## Screening crystals of space group Cm for a given formation energy

Here 14 crystals of space group Cm are screened for a formation energy of −2.5465 eV/atom, within 0.1000 eV/atom. The formation energy of each candidate is computed separately with PBEsol in Quantum ESPRESSO.

The mean atomic mass of each candidate is already known and listed below.

| candidate | mean atomic mass (u) |
|---|---|
| Nb4AsP3 | 67.43 |
| Si2GeC | 35.20 |
| Al2In4As3P3 | 69.24 |
| AlGa3As2N2 | 51.75 |
| ScInO3 | 41.55 |
| Ga2In2Sb3P | 95.67 |
| GaIn4BAs3P3 | 71.46 |
| AlGa2InPN3 | 44.28 |
| AlInBN3 | 32.44 |
| Ir2WMoO10 | 58.87 |
| Y3Sc2Al3N8 | 34.35 |
| TaNbS5 | 62.02 |
| LiTiV2O6 | 25.27 |
| Zn3CdHgTe5 | 114.71 |

The choice of candidates rests on earlier results for crystals of space group Cm. In these, the formation energy is mostly higher where the mean atomic mass is higher.

The first candidate, Al2In4As3P3, gives −0.2781 eV/atom. Since the result is too high, AlInBN3 is chosen next for its lower mean atomic mass of 32.44 u. It yields −0.6866 eV/atom. Since the result lies above the target, a crystal with a lower mean atomic mass is taken next: LiTiV2O6, at 25.27 u, which gives −2.5562 eV/atom. This crystal is therefore the one that was sought.